This section determines the biaxial strain in the (001) plane that brings the in-plane stress of SiGe (Imm2) to 1.6 GPa within 0.3 GPa. The calculations use GFN1-xTB in tblite. The setting must come from the list -2, -1, +1 and +2 %, as these are the only values at which a run is possible.

At −2 %, the starting point, the calculation yields −3.2 GPa. So far the value is too low. Given that more stretching needs more tensile stress, the search turns to −1 %, where the calculation yields −1.6 GPa. A straight line through the last two runs reaches the target at about +1.0 %. The nearest available setting is +1 %, and it gives 1.5 GPa. With this value inside the tolerance, the search stops. It takes three runs in all.